I looked for the pressure at which the density of TiSnPb2O6 (Fm-3m) reaches 9.09 g/cm³, within 0.01 g/cm³, by calculating it with PBEsol in the unnamed plane-wave code. Only 0, 1.5, 3, 4.5 and 6 GPa can be used as settings.

Starting at 0 GPa, I obtain 8.81 g/cm³. The value so far is too low. Since pressure raises the density, I moved to 3 GPa, which gave 8.96 g/cm³. Drawing a straight line through the two most recent results puts the target at roughly 5.6 GPa. The nearest setting I can use is 6 GPa. It gives 9.09 g/cm³. This falls within the tolerance, which ends the search after three runs.